# Finding the thickness of a film with (110) faces that gives InAgSe2 (I-42d) a target electron affinity

For InAgSe2 (I-42d), I need the thickness of a film with (110) faces that brings the electron affinity to 4.591 eV, within 0.020 eV. The runs use PBE in the unnamed code. The available settings are 6.6, 8.8, 10.9 and 13.1 Å, and nothing in between.

Starting point 6.6 Å. Result: 4.321 eV.

I started at one end of the available settings and the value was too low. Every remaining setting lies on one side. With 10.9 Å the value is 4.699 eV.

Bracketed by 6.6 Å and 10.9 Å. I try 8.8 Å, which lies between, and get 4.588 eV.

This result is within the tolerance, so no further runs are needed.